## Reaching a target strain normal to the plane in RuSn2 (I4/mcm) by varying the biaxial strain in the (110) plane

At which biaxial strain in the (110) plane does the strain normal to the plane of RuSn2 (I4/mcm) come to 1.4 %, within 0.2 %? This is determined here by calculations with r2SCAN, carried out in the unnamed code. Runs can be performed at -2, -1, +1 and +2 %, and at no settings in between.

At +1 %, the first calculation gives a value of -0.7 %.

At this point the result is too low. It is known that a crystal that is stretched in a plane usually gets thinner across it. This points the search toward -2 %, where the value is 1.5 %.

That value is close enough to the target of 1.4 %, and no further runs are needed.

By interpolation between the results, a value of exactly 1.4 % corresponds to about -1.86 %.